Here's the question. We have 10 crystals of space group I-4m2. Which one has an estimated Vickers hardness of 6.2 GPa, within 0.1 GPa? We calculate the estimated Vickers hardness with PBEsol in the unnamed plane-wave code, one candidate at a time.

Earlier calculations gave the bulk modulus for every candidate. The table lists them.

| candidate | bulk modulus (GPa) |
|---|---|
| Ga3In5Sb8 | 45.2 |
| Al2In3P5 | 74.5 |
| AlGa2In2P5 | 77.3 |
| AlGa4P5 | 85.4 |
| GaIn2SbAs2 | 53.4 |
| Ga2InP3 | 77.9 |
| AlGa2In2Sb5 | 47.7 |
| Ga2InSb3 | 48.0 |
| GaIn2Sb3 | 45.1 |
| AlGa4Sb5 | 52.1 |

We look at earlier results for crystals of space group I-4m2. Those with a higher bulk modulus mostly show a higher estimated Vickers hardness. So we choose with that in mind.

We start with AlGa2In2Sb5. Its estimated Vickers hardness comes out at 3.8 GPa.

Below target. Next is Al2In3P5, whose bulk modulus is higher, at 74.5 GPa. We get 5.5 GPa.

The value is too low, so we move to a higher bulk modulus. We take AlGa4P5 (85.4 GPa) and get 7.8 GPa.

Linear estimate: a bulk modulus of about 77.8 GPa. Closest remaining: Ga2InP3, at 77.9 GPa. Value: 6.6 GPa.

From the last two points, a straight line gives a bulk modulus of roughly 75.4 GPa. AlGa2In2P5 is closest among the rest, at 77.3 GPa. We get 6.2 GPa.

That is close enough to 6.2 GPa. We are done after five runs.